Finding the strain along [0001] under uniaxial stress that gives Ti7Nb2 (P-6m2) a target mean nearest-neighbour distance

The aim is to find the strain along [0001] under uniaxial stress that brings the mean nearest-neighbour distance of Ti7Nb2 (P-6m2) to 2.726 Å, with a tolerance of 0.001 Å. Runs were done with PET-OMat-S in UPET. The available settings are limited to -1.6, -0.8, 0, +0.8 and +1.6 %.

At 0 %, a value of 2.717 Å is obtained.

The value so far is too low. Since stretching a crystal usually moves its atoms apart, the next run uses +1.6 %, which gives 2.726 Å. With this, the tolerance is satisfied and the search was stopped.